Which biaxial strain in the (0001) plane sets the density of states near the Fermi level of PdPt (R-3m) to a given value

Question: at what biaxial strain in the (0001) plane does the density of states near the Fermi level of PdPt (R-3m) reach 1.771 states/eV per atom, within 0.009 states/eV per atom? I answered this with PBE calculations in CP2K. The setting can only take the values -3, -2, -1 and 0 %.

First run, at 0 %: 1.958 states/eV per atom.

Result of the first run is too high, and it was taken at the outermost setting. The search therefore continues on the only side left, with -1 %, giving 1.917 states/eV per atom.

Continuing in the same direction to -3 % gives 1.770 states/eV per atom.

This meets the target within the tolerance. Total: three runs.